# A wanted change in volume per atom and where to find it among arsenic-doped crystals

The question is which of 15 arsenic-doped crystals has a change in volume per atom of -1.8 % within 0.2 %. To answer it, we calculate the change in volume per atom with PBE in VASP, taking the candidates one by one.

Each candidate's distance to the site's neighbours is already available from earlier calculations, and the table below sets these values out.

| candidate | crystal structure | defect | mean distance to neighbours (Å) |
|---|---|---|---|
| TaPt4MoSi6 | Pm | As-doped, cell of 24 atoms | 2.68 |
| TaSiC2 | P3m1 | As-doped, cell of 36 atoms | 2.43 |
| Si9Ge | I-4 | As-doped, cell of 40 atoms | 2.46 |
| LaRuSi | P4/nmm | As-doped, cell of 24 atoms | 2.52 |
| V6OsGe | Pm-3 | As-doped, cell of 32 atoms | 2.67 |
| NaAu2 | cubic Laves | As-doped, cell of 24 atoms | 3.29 |
| SiGe3O8 | Cmmm | As-doped, cell of 24 atoms | 2.46 |
| SiO2 | P6_322 | As-doped, cell of 36 atoms | 2.27 |
| Be3Cd2TeS4 | R3m | As-doped, cell of 30 atoms | 2.24 |
| Mg3P2 | Ia-3 | As-doped, cell of 40 atoms | 2.65 |
| AlGa2InSb4 | P3m1 | As-doped, cell of 32 atoms | 2.57 |
| NbSnS2 | P6_3/mmc | As-doped, cell of 32 atoms | 2.71 |
| SiGe2 | Cmcm | As-doped, cell of 24 atoms | 2.51 |
| Li3SbTe4 | P-43m | As-doped, cell of 32 atoms | 2.75 |
| Si5Ge2SnC4 | P3m1 | As-doped, cell of 36 atoms | 2.40 |

Among arsenic-doped crystals, a larger distance to the site's neighbours has mostly gone together with a smaller change in volume per atom in earlier results. We use this trend to decide which candidate to try next.

1. Beginning with As-doped SiO2, we find a change in volume per atom of 2.2 %.
2. Since the result is too high, As-doped Si5Ge2SnC4 comes next. Its distance to the site's neighbours of 2.40 Å is larger. The calculation gives 4.6 %.
3. Contrary to the rule of thumb, As-doped Si5Ge2SnC4 took us further from the target, which shows that the distance to the site's neighbours does not decide everything. The search goes on. Since the result is too high, As-doped AlGa2InSb4 comes next. Its distance to the site's neighbours of 2.57 Å is larger. The calculation gives -1.5 %.
4. As the last result is too high, we pick As-doped V6OsGe, whose distance to the site's neighbours of 2.67 Å is larger, and find -0.1 %.
5. The rule of thumb fails for As-doped V6OsGe, whose result lies further from the target, and this reminds us that the distance to the site's neighbours is not the only influence. We carry on with the search. As the last result is too high, we pick As-doped Li3SbTe4, whose distance to the site's neighbours of 2.75 Å is larger, and find -1.7 %.

The result lies close enough to the target of -1.8 %, and this crystal is therefore the one sought.